# Finding a target effective electron mass among crystals of three elements

Goal: an effective electron mass of 0.596 mₑ, within 0.030 mₑ. Candidates: 15 crystals of three elements. Method: rVV10 in the unnamed plane-wave code, one candidate per run. Earlier calculations give the band gap of each candidate:

```
candidate  structure  band gap (eV)
MgSn3O4         Amm2          0.994
ZrPtS4          C2/m          0.375
MgH6C2        P2_1/c          3.360
Sr3PbO4         Amm2          1.736
TaBr3O          C2/m          1.720
BiTeCl        P6_3mc          0.990
CdAsSe3          R-3          0.484
Sc2Ge2O5       P-3m1          1.061
ZnPbTe2         P3m1          0.334
HgGe2Br6       P-3m1          1.671
CaH6C2        P2_1/c          3.123
Ga4SeS3           Cm          0.913
MgSnS2        P4/nmm          0.541
ZnGe2H6       P2_1/c          2.346
HgH6C2        P2_1/c          3.883
```

In crystals of three elements, band gap and effective electron mass mostly rise together: a larger band gap goes with a larger effective electron mass. Earlier results show this, and we use it here.

The search begins with CdAsSe3, which gives 0.123 mₑ.

Since the result is too low, we choose a crystal with a larger band gap. This is Sr3PbO4, at 1.736 eV. Its result is 0.597 mₑ.

The result is within the tolerance of the target. We have found the crystal.